The density of HfTa4W2C7 (R3m) as a function of biaxial strain in the (0001) plane

The task is to find the biaxial strain in the (0001) plane at which HfTa4W2C7 (R3m) has a density of 14.361 g/cm³, to within 0.030 g/cm³. The calculations use r2SCAN in VASP. The calculations can be set up for the following settings and no others: -1.5, -0.75, 0, +0.75 and +1.5 %.

Starting at -0.75 % gives 14.625 g/cm³.

It is known that stretching a crystal usually lowers its density. The value so far is too high, so the next run uses +0.75 %, with a result of 14.374 g/cm³. The deviation from the target of 14.361 g/cm³ is within the tolerance, so no further runs are needed.